Choosing among crystals that contain tin by minimum direct gap

This example searches among 8 crystals that contain tin. The goal is a minimum direct gap of 2.19 eV, within 0.06 eV. Each run calculates one candidate with PBE+D3 in ABINIT. Before these calculations, the structures had been relaxed with PBEsol. The table lists the known mean atomic mass of each candidate.

```
candidate   structure  mean atomic mass (u)
SnC            P6_3mc                 65.36
Si2Ge3SnN8         Pm                 36.06
Sn3N4           I-43d                 58.88
Sn5PbC6          P3m1                 72.73
ZnSnO3           C2/m                 46.42
SnO2             Imma                 50.24
SnO2           P3_221                 50.24
Ba3Sn2       P4_32_12                129.88
```

What do earlier results tell us? For crystals that contain tin, the minimum direct gap is mostly smaller when the mean atomic mass is higher. We pick candidates with this in mind.

We start with Sn3N4. The result is 0.36 eV.

We are too low. A crystal with a lower mean atomic mass should help. Si2Ge3SnN8 has 36.06 u and gives 2.23 eV.

This crystal is the one we were looking for.